Our goal is a strain normal to the plane of -0.65 % for BeSO4 (I-4), within 0.10 %, and the setting we can change is the biaxial strain in the (001) plane. We find it by running PET-MAD-S 1.6 calculations in UPET. Only the following settings are open to us for calculations: -2.4, -1.2, +1.2 and +2.4 %. Any answer must come from one of these.

We begin at -1.2 %. This first run gives 0.69 %. The value so far is too high. We know that a crystal that is stretched in a plane usually gets thinner across it, so the next setting should lie on the side this points to. We try +2.4 %, which gives -1.33 %.

A straight line through the last two runs reaches the target at about +1.2 %. The nearest setting available is +1.2 %, and it gives -0.67 %. We have reached -0.65 % within the tolerance, and the search ends here.